For BaGeO3 (cubic perovskite), the pressure is varied until the density reaches 6.925 g/cm³ within 0.020 g/cm³. All runs use MACE-MPA-0 in MACE 0.3.16. Calculations can be performed at 0, 2, 4 and 8 GPa only.

Starting at 4 GPa, the run returns 6.978 g/cm³. The result is too high, and because pressure raises the density, the search moves to 0 GPa. This run gives 6.804 g/cm³.

Drawing a straight line through the last two results puts the target near 2.8 GPa. The next run uses 2 GPa and gives 6.894 g/cm³. Between 2 GPa and 4 GPa the result passes the target of 6.925 g/cm³, but both values stay outside the tolerance and no further setting is available. The best result is 6.894 g/cm³, at 2 GPa. A straight line through the two results reaches the target at about 2.7 GPa.

The following table records every run in the sequence in which it was carried out.

```
pressure (GPa)  density (g/cm³)
4                         6.978
0                         6.804
2                         6.894
```